Goal: among 10 crystals that contain nitrogen, a crystal with a mean nearest-neighbour distance of 1.93 Å (within 0.02 Å). Each candidate was run singly with revPBE+D3(BJ) in CP2K 2026.2.

The mean atomic mass of each candidate was already known:

\begin{tabular}{lrr}
\hline
candidate & structure & mean atomic mass (u) \\
\hline
In3SbPN & P3m1 & 85 \\
Al2InP2N & P3m1 & 41 \\
GaInN2 & R3m & 53 \\
Al2PN & R3m & 25 \\
Si2GeN4 & P2\_1/m & 26 \\
LiS3N & R-3c & 23 \\
Ge2N2O & Cmc2\_1 & 38 \\
Ge3N4 & Fd-3m & 39 \\
BN & zinc blende & 12 \\
Al3Sb3As4N2 & P3m1 & 64 \\
\hline
\end{tabular}

Earlier results for crystals that contain nitrogen showed that those with a higher mean atomic mass mostly had a larger mean nearest-neighbour distance. This guided the choice of candidates.

1. The first crystal calculated was Al3Sb3As4N2, with a result of 2.32 Å.
2. Above target, so the search went to Ge2N2O, whose mean atomic mass of 38 u is lower. Result: 1.80 Å.
3. From a straight line through the last two points, the target lay at a mean atomic mass of about 44 u. Al2InP2N, at 41 u, was the closest match left, and it gave 2.23 Å.
4. Since the value was too high, the next candidate needed a lower mean atomic mass. Ge3N4, at 39 u, was run and gave 1.93 Å.

That matched the target of 1.93 Å within the tolerance, and the search among crystals stopped here.